Goal: a minimum optical phonon frequency of 119.66 cm⁻¹ for MgZnO2 (C2/m), within 0.50 cm⁻¹, by adjusting the strain along [010] under uniaxial stress. All runs use PBEsol in the unnamed code. The workflow only runs at a fixed set of settings, so I can choose among 0, +1, +2 and +3 % and no other values.

My first run is at 0 % and gives 125.53 cm⁻¹. Because the first run, at the end of the range, gave a value that was too high, I could only move in one direction. I chose +1 % and obtained 122.84 cm⁻¹.

From the last two runs, a linear estimate gives roughly +2.2 %. I use +2 %, as close as the settings allow, and get 119.81 cm⁻¹. The search is complete after three runs, as the result falls within the tolerance.